At which biaxial strain in its plane does the electron affinity of PbI2 (single layer) come to 3.956 eV, within 0.009 eV? We settle this by calculations with rSCAN in GPAW. Calculations are available only at the following settings: -1, -0.5, 0, +0.5 and +1 %.

We begin at 0 % and obtain 3.864 eV.

The value is too low, and the direction to move is not yet known, so a second run follows at +0.5 %. It yields 3.910 eV.

From a linear estimate based on the last two runs, the target should be reached near +1.00 %. The closest setting we can use is +1 %, and it yields 3.953 eV.

The result lies within the tolerance of the target value, so no further runs are needed.